The aim here is to find the shear strain between [001] and [110] that gives BaTiO3 (cubic perovskite) a band gap of 1.66 eV, within 0.01 eV. I ran the calculations with WC in ABINIT 10.8.3. Runs can be done at 0, +1.8, +3.6 and +5.4 % and at no other setting.

At 0 %, the first run gave 1.75 eV. The first run, made at the limit of the available settings, produced a value that was too high. All remaining candidates therefore lay on one side of it, and of these I took +3.6 %, which gave 1.64 eV. The runs at 0 % and +3.6 % bracket the target. I tried +1.8 %, in between, and got 1.70 eV. No setting met the tolerance. The target of 1.66 eV lies between the results for +1.8 % and +3.6 %, which are neighbouring settings, but neither result is close enough. The closer of the two is +3.6 %, at 1.64 eV. A straight line between the two results reaches the target at about +3.0 %.